Which thickness of a film with (100) faces gives LiGeBO4 (I-4) a band gap of 3.49 eV within 0.04 eV? Runs with PBEsol in VASP answer this. The available settings are limited to 4.5, 6.8, 9 and 11.3 Å.

The first run, at 9 Å, gives 3.40 eV.

The value is too low, and the direction is not yet known. A second run at 4.5 Å gives 2.22 eV.

Wrong way. Run at 11.3 Å on the opposite side gives 3.51 eV.

The search is complete after three runs, as this result lies within tolerance.